**Finding the biaxial strain in the (0001) plane that gives MnCr2Sb3 (P-3m1) a chosen density**

This section looks for the biaxial strain in the (0001) plane at which MnCr2Sb3 (P-3m1) has a density of 7.07 g/cm³. A deviation of 0.01 g/cm³ is allowed. The calculations use SevenNet-l3i5 in SevenNet. We were limited to runs at -0.5, 0, +0.5 and +1 %.

At 0 %, the first run gives 7.16 g/cm³. So far the result is too high. Since stretching a crystal usually lowers its density, the next setting should be +0.5 %. The run with +0.5 % gives 7.11 g/cm³. I drew a straight line through the last two results. It meets the target at about +0.90 %. The nearest setting is +1 %, which gives 7.07 g/cm³. This is within the tolerance. The search is complete.